Searching zirconium-doped crystals that contain nitrogen for a given change in volume per atom

Among 9 zirconium-doped crystals that contain nitrogen, I looked for one with a change in volume per atom of 0.25 %, give or take 0.03 %. Each candidate was calculated separately with PET-MAD-S 1.6 in UPET 0.3.1.

Here is the distance to the site's neighbours for each candidate, taken from earlier calculations:

```
candidate  crystal structure                                                                defect  mean distance to neighbours (Å)
YInN2                 P4/mmm                                            Zr-doped, cell of 32 atoms                            2.282
Hf2Ta2CN3              P-6m2                                            Zr-doped, cell of 32 atoms                            2.298
Hf2CN                   R-3m  Zr-doped, −0.5% biaxial strain in the (0001) plane, cell of 32 atoms                            2.312
HfTi2CN2                P3m1                                            Zr-doped, cell of 24 atoms                            2.265
Ta3N5                   Cmcm                                            Zr-doped, cell of 48 atoms                            2.165
Ta2NbN3                  P-6                                            Zr-doped, cell of 36 atoms                            2.094
ScAlN2                  R-3m    Zr-doped, +2% biaxial strain in the (0001) plane, cell of 32 atoms                            2.205
HfTi3N4                 R-3m                                            Zr-doped, cell of 32 atoms                            2.213
Sc3In2N5                C2/m                                            Zr-doped, cell of 30 atoms                            2.240
```

Earlier results for zirconium-doped crystals that contain nitrogen show that a larger distance to the site's neighbours mostly goes with a smaller change in volume per atom, so that's a useful guide for picking the next candidate. First up: Zr-doped Sc3In2N5, with a change in volume per atom of 0.96 %. That's above the target. Next is Zr-doped Hf2CN, whose distance to the site's neighbours is larger at 2.312 Å, and it gives 0.16 %. From the last two results, a linear estimate gives a distance to the site's neighbours of about 2.304 Å. Of the remaining crystals, Zr-doped Hf2Ta2CN3 is nearest with 2.298 Å. Its result is 0.23 %. This crystal fits 0.25 %, which means the search is over after three runs.